We sought the biaxial strain in the (001) plane at which SrCaTi2O6 (I-42m) had a maximum zone-centre phonon frequency without LO shift of 858.24 cm⁻¹, within 2.00 cm⁻¹, and answered the question with PBEsol in the unnamed plane-wave code. Calculations could be performed at -3.6, -2.4, -1.2 and 0 %, and at these settings alone.

A first run was made at 0 %. It gave 816.63 cm⁻¹.

A value that was too low came from the first run, which had used the outermost setting. This left settings on a single side, and the run with -2.4 % that came next gave 842.14 cm⁻¹.

By a linear estimate through the last two points, the target lay at about -3.9 %. At -3.6 %, the nearest setting that could be used, the result was 859.00 cm⁻¹.

With this value inside the tolerance, the search was complete after three runs.

The entries in the table below follow the sequence in which the calculations were performed.

| strain (%) | max. phonon at Γ, no LO shift (cm⁻¹) |
|---|---|
| 0 | 816.63 |
| -2.4 | 842.14 |
| -3.6 | 859.00 |